**Finding the pressure that gives H4CSN2 (Pmc2_1) a chosen minimum direct gap**

We look for the pressure at which the minimum direct gap of H4CSN2 (Pmc2_1) reaches 3.04 eV within 0.01 eV, and answer this with rVV10 calculations in the unnamed plane-wave code. Only the settings 0, 1, 2 and 4 GPa are open to calculation.

At 0 GPa, the first run yields 3.14 eV. A first result above the target at the outermost setting leaves only one direction open. The search therefore turns to 2 GPa and finds 3.04 eV. This is close enough to the target of 3.04 eV, which ends the search after two runs.